We determine, with WC in Quantum ESPRESSO, the biaxial strain in its plane at which GeTe (single layer) attains a minimum direct gap of 0.76 eV to within 0.01 eV. The accessible settings are restricted to -1, 0, +1 and +2 %.

The first run, at -1 %, gives 0.66 eV. The opening run at an extreme setting came out too low, which leaves settings on one side only. At +1 %, the value is 0.82 eV. A straight line through the last two runs reaches the target at about +0.3 %. The nearest available setting, 0 %, gives 0.76 eV. This meets the target of 0.76 eV within tolerance, ending the search after three runs.

The complete sequence of runs is given in the following table.

```
strain (%),minimum direct gap (eV)
-1,0.66
1,0.82
0,0.76
```